### Finding a target band gap among crystals with the half-Heusler structure

This search looks for a crystal with a band gap of 7.97 eV, within 0.10 eV, among 9 crystals with the half-Heusler structure. Each candidate in turn gets a G0W0@PBE calculation in VASP 6.6.1. A relaxation with PBE precedes these calculations and supplies the crystal structures.

The mean atomic mass of each candidate is already known and appears in the table below.

| candidate | mean atomic mass (u) |
|---|---|
| ZrPdSn | 105 |
| HfPtSn | 164 |
| CaHF | 20 |
| CdHF | 44 |
| LiMgAs | 35 |
| ZrPtGe | 120 |
| VRuSb | 91 |
| ZnHF | 28 |
| HgHF | 74 |

The search draws on earlier results for crystals with the half-Heusler structure, which show that a higher mean atomic mass mostly comes with a smaller band gap.

1. We start with CdHF, which gives 3.35 eV.
2. The result lies below the target. We move to a lower mean atomic mass and take CaHF (20 u), which yields 7.99 eV.

The search therefore ends with this crystal as the one sought.